Which of 10 crystals that contain germanium has a band gap of 3.933 eV, within 0.100 eV? We calculate band gap for one candidate at a time, at the r2SCANh level with VASP. Geometry relaxation had been carried out with r2SCAN+rVV10 before these calculations. Each candidate's mean atomic mass, available beforehand, is tabulated below.

```
candidate   structure  mean atomic mass (u)
SiGe4C3          Pmm2                    44
Ge2SeS         Pmc2_1                    64
GeH4       P2_12_12_1                    15
Ge2TeSe        Pmn2_1                    88
Ge2O3             R-3                    39
GeSn3O6            R3                    52
Ge3SnO6            R3                    43
GeSe             Pnma                    76
GeH4             C2/c                    15
GeSnO3            R-3                    48
```

The choice of candidates relies on a trend from earlier results for crystals that contain germanium: a higher mean atomic mass mostly goes with a smaller band gap.

First in line is GeSnO3, with a band gap of 3.592 eV.

Next is SiGe4C3, whose mean atomic mass of 44 u is lower. Its result is 0.839 eV.

For SiGe4C3, the value departs from the target despite the guidance from mean atomic mass. Other factors evidently matter, and the search goes on. Since the value is too low, GeH4 (P2_12_12_1) is tried next, having a lower mean atomic mass of 15 u. It yields 7.141 eV.

A higher mean atomic mass is needed, and Ge3SnO6 (43 u) is calculated next, returning 3.876 eV.

The result matches the target of 3.933 eV, so this crystal is the one sought.